Among 11 crystals of space group C2/m that contain germanium we look for a crystal whose mean nearest-neighbour distance is 2.366 Å to within 0.002 Å. Each candidate is calculated separately with Tersoff, using LAMMPS.

The mean atomic mass of each candidate is already known and listed below.

| candidate | mean atomic mass (u) |
|---|---|
| SiGe | 50.4 |
| Si5Ge | 35.5 |
| Si3Ge | 39.2 |
| SiGe3 | 61.5 |
| Si2Ge | 42.9 |
| SiGe2 | 57.8 |
| Si4Ge | 37.0 |
| SiGe7 | 67.1 |
| Si7Ge | 33.7 |
| SiGe4 | 63.7 |
| Ge | 72.6 |

The choice is guided by a trend seen in earlier results for crystals of space group C2/m that contain germanium: where the mean atomic mass is higher, the mean nearest-neighbour distance is mostly larger. First, Si4Ge is calculated, with a mean nearest-neighbour distance of 2.361 Å. The last value is too low. Choosing a higher mean atomic mass leads to Si3Ge, with a mean atomic mass of 39.2 u, which gives 2.365 Å. This matches the target of 2.366 Å within the tolerance. The crystal sought has been found.